The aim here is to find the pressure at which the lattice parameter c of CdSnO2 (P4mm) comes to 4.33 Å, within 0.01 Å. Each step is an r2SCAN+D3(BJ) calculation run in VASP 6.6.1. Calculations are available only at 0, 1, 2 and 3 GPa, so the answer has to be one of these settings.

We begin at 0 GPa and obtain 4.42 Å.

At present the result is too high. We know that pressure usually shortens the lattice parameters, and this points towards 2 GPa. That setting gives 4.26 Å.

A linear estimate based on the last two results gives about 1.1 GPa. The closest setting available is 1 GPa, and there the result is 4.33 Å.

We have thus reached 4.33 Å within the tolerance, and the search finishes here.